Determination of the biaxial strain in the (0001) plane that gives Li2SbOF5 (P3_1) a prescribed strain normal to the plane

For Li2SbOF5 (P3_1), the biaxial strain in the (0001) plane is sought at which the strain normal to the plane equals -0.20 %, within 0.05 %. Calculations with MACE-MPA-0, carried out in MACE 0.3.16, provide the answer. Calculations can be performed only at the following settings: -1.6, -0.8, +0.8 and +1.6 %.

At -0.8 %, the starting point, the result is 0.27 %. The value obtained so far is too high. Since a crystal that is stretched in a plane usually gets thinner across it, the next run is made at +0.8 %, which gives -0.21 %. The deviation from the target is within the tolerance, and the search ends here. An interpolation between the runs places the exact value of -0.20 % at approximately +0.767 %.